Calculations with GFN1-xTB in tblite were used to find the strain along [100] under uniaxial stress at which Si5GeN8 (Pm) has a band gap of 3.963 eV, within 0.010 eV. The answer has to be looked for among -2, -1, 0, +1 and +2 %, since runs are possible at these settings only.

A value of 3.915 eV was obtained from the first run, at 0 %.

Too low a value was obtained, and one run does not show which way to go. A second run at -1 % gave 3.964 eV.

With this result the target of 3.963 eV is reached within the tolerance, and the search was ended after two runs.

From interpolation between the runs, about -0.98 % would be needed for exactly 3.963 eV.